The target is a band gap of 2.96 eV for ZnAlGaO4 (Imma), within 0.04 eV. The corresponding biaxial strain in the (100) plane is located by a sequence of PBEsol calculations in ABINIT 10.8.3. The set of settings at which runs are possible is limited to 0, +1.5, +3 and +4.5 %.

The first run, at 0 %, gives 3.13 eV. The search began at an extreme of the available settings. The value obtained there was too high, which leaves only settings on one side. Of these, +1.5 % is taken next and gives 2.94 eV. The result is within the tolerance, so the search is complete after two runs. The setting at which the value would be exactly 2.96 eV is estimated by interpolation as about +1.34 %.